## Searching crystals that contain strontium for a crystal with a wanted minimum direct gap

We search 11 crystals that contain strontium for one with a minimum direct gap of 6.327 eV (to within 0.200 eV), calculating candidates one by one with HSE06@PBE in GPAW 26.7.0. Structural relaxation was done separately, with PBE+D3(BJ).

The candidates and their known mean atomic mass are as follows.

| candidate | mean atomic mass (u) |
|---|---|
| SrPbF4 (P4/nmm) | 61.80 |
| Na4SrTe2F2 (P4/mmm) | 52.53 |
| SrSbSe3 (R-3) | 89.26 |
| Na4SrSe2F2 (P4/mmm) | 41.72 |
| SrPbAsBr (Pmm2) | 112.41 |
| SrHgPBr (Pmm2) | 99.77 |
| SrPbAsI (Pmm2) | 124.16 |
| SrH4O3 (Pmc2_1) | 17.46 |
| SrHBr (P4/nmm) | 56.18 |
| SrHCl (P4/nmm) | 41.36 |
| SrPbPI (Pmm2) | 113.17 |

In earlier results for crystals that contain strontium, candidates with a higher mean atomic mass were mostly those with a smaller minimum direct gap. This informs which one we try next. We start with Na4SrTe2F2, which gives 1.588 eV. Since the value falls short, we try SrH4O3, whose mean atomic mass is lower at 17.46 u. It gives 6.279 eV. This crystal is the one we were looking for, and the search ends here after two runs.